The aim was to find the strain along [010] under uniaxial stress that brings the band gap of SiGe5N8 (Pm) to 2.23 eV, within 0.01 eV. I calculated it with BLYP+D3 in SIESTA. All calculations start from structures that I relaxed earlier with PBE. I can only run the calculation at the following settings: 0, +0.75, +1.5 and +2.25 %.

A first calculation at +0.75 % gives 2.19 eV.
This is below the target. To learn which way to go, I made a second run at +1.5 % and obtained 2.11 eV.
The step took the result away from the target, so I tried 0 % instead, which gives 2.23 eV.
With this result the search is finished, after three runs in total.